Which of 13 crystals of the Cu3Au type that contain silver has a Young's modulus of 68.6 GPa, within 7.0 GPa? We calculate the Young's modulus with PET-OMat-S in UPET 0.3.1, one candidate at a time. For each candidate, the volume per atom is already known from earlier calculations:

```
candidate  volume per atom (Å³)
Cu3Ag                     13.31
CaAg3                     21.38
InAg3                     19.00
AgMo3                     15.90
AgRh3                     14.87
CoAg3                     16.40
NiAg3                     15.96
AgAu3                     17.88
Ag3Pt                     17.03
Fe3Ag                     13.40
AgPt3                     15.98
MgAg3                     17.95
FeAg3                     16.73
```

Earlier results for crystals of the Cu3Au type that contain silver show that those with a larger volume per atom mostly have a lower Young's modulus, and this guides the choice of the next candidate.

A first calculation for Cu3Ag yields 104.0 GPa.

Too high, so we pick a crystal with a larger volume per atom, namely AgRh3 at 14.87 Å³. It yields 203.5 GPa.

Here the rule of thumb fails: AgRh3 moves away from the target, which shows that the volume per atom is only part of the picture. A larger volume per atom should bring the value down, so we try InAg3 (19.00 Å³) and find 34.7 GPa.

A linear estimate gives a volume per atom of about 18.17 Å³. MgAg3 comes nearest among the remaining candidates, with 17.95 Å³, and its result is 69.9 GPa.

This value meets the target of 68.6 GPa, so the search has found its crystal.